At which biaxial strain in the (0001) plane does the mean nearest-neighbour distance of AlIn2Sb2As (P3m1) reach 2.6916 Å, within 0.0010 Å? Calculations with r2SCAN in VASP are used to find it. Only the settings 0, +1, +2 and +3 % are available for runs.

A first calculation at 0 % yields 2.6681 Å.
The search moves to +2 %, because the value is too low and stretching a crystal usually moves its atoms apart. At +2 % the result is 2.6835 Å.
A straight line through the last two runs reaches the target at about +3.1 %. The nearest available setting is +3 %, which gives 2.6912 Å.
This is within the tolerance, and the search ends after three runs.

The table lists every run above in the order of execution.

```json
[
  {"strain (%)": 0, "mean nearest-neighbour distance (Å)": 2.6681},
  {"strain (%)": 2, "mean nearest-neighbour distance (Å)": 2.6835},
  {"strain (%)": 3, "mean nearest-neighbour distance (Å)": 2.6912}
]
```